The task is to find the biaxial strain in the (010) plane at which Al2GaInO6 (Cm) has a band gap of 2.728 eV, to within 0.020 eV. The calculations use PBEsol in VASP 6.6.1. Only the following settings are available for runs: -3, -1.5, 0, +1.5 and +3 %.

Starting at −3 %, we find 2.790 eV.

The result at the extreme setting exceeds the target, which leaves settings on a single side. Of these, −1.5 % is the next to run, and it returns 2.689 eV. We are left with two neighbouring settings, −3 % and −1.5 %, whose results bracket the target of 2.728 eV without either falling within the tolerance. The closer result belongs to −1.5 %: 2.689 eV. A straight line through both results meets the target at about −2.1 %.